Here's a search through 11 crystals of space group Imm2 for a minimum direct gap of 1.51 eV (tolerance 0.05 eV). Each minimum direct gap is a PBE calculation in the unnamed plane-wave code, done one candidate at a time.

The table lists the mean atomic mass of each candidate, which was known beforehand:

```
candidate    mean atomic mass (u)
AlGaInAs3                    72.7
Al2InSb3                     89.0
ZnCd4Se5                     91.0
Ga5AsP4                      54.7
Al2GaAs2P                    50.8
SiGe                         50.4
ZnCd4S5                      67.5
CdHgPb3Se5                  132.9
Al2Ga3SbAs4                  68.5
ZnCd4Te5                    115.3
YScInN3                      48.5
```

What helps here is that, in earlier results for crystals of space group Imm2, a higher mean atomic mass has mostly come with a smaller minimum direct gap. So the mean atomic mass can guide which one to check.

1. The first calculation is for ZnCd4S5. It gives 1.14 eV.
2. That's below the target. Next is YScInN3, whose mean atomic mass is lower at 48.5 u, and it gives 1.54 eV.

It's within the tolerance, so this is the one. Total: two runs.